# VMoN2 (P4/mmm): pressure needed for a given volume per atom

Goal: find the pressure at which the volume per atom of VMoN2 (P4/mmm) reaches 9.573 Å³, within 0.010 Å³. Calculated with PBE in SIESTA 5.4.2. The available settings are 0, 3, 6 and 9 GPa. Nothing in between can be run.

First run at 0 GPa: 9.668 Å³.

So far the value is too high. We know that pressure lowers the volume per atom. That points to 3 GPa, which gives 9.573 Å³. This meets the target of 9.573 Å³. Done after two runs.